Here we search for the biaxial strain in the (001) plane at which the mean nearest-neighbour distance of Sn (I4_1/amd) equals 3.034 Å to within 0.004 Å, using PBE+D3(BJ) in VASP. Calculations are only available at the following settings: 0, +0.8, +1.6 and +2.4 %.

At 0 %, the first run gives 3.026 Å. So far the result is too low. We know that stretching a crystal usually moves its atoms apart, and that points the search toward +1.6 %. The run with +1.6 % gave 3.068 Å. Since the target falls between the runs at 0 % and +1.6 %, the next run is at +0.8 %, in between. That gives 3.047 Å. This one does not resolve. The target, 3.034 Å, falls between the results for the neighbouring settings 0 % and +0.8 %, and both are outside the tolerance. 0 % is the closer of the two, giving 3.026 Å. A straight-line estimate places the target at about +0.30 %.